### Finding the strain along [100] under uniaxial stress that gives Ga5InAs3P3 (Pm) a chosen mean nearest-neighbour distance

The aim is to find the strain along [100] under uniaxial stress at which Ga5InAs3P3 (Pm) has a mean nearest-neighbour distance of 2.4437 Å, within 0.0010 Å. Each run is a GFN1-xTB calculation in tblite 0.8.0. Only -4.5, -3, -1.5 and 0 % are possible as settings for the runs.

A first run at -3 % gives 2.4307 Å. The current result is too low, and stretching a crystal usually moves its atoms apart. The search therefore continues with 0 %, which gives 2.4441 Å. That lies within the tolerance around the target of 2.4437 Å. The search stops here.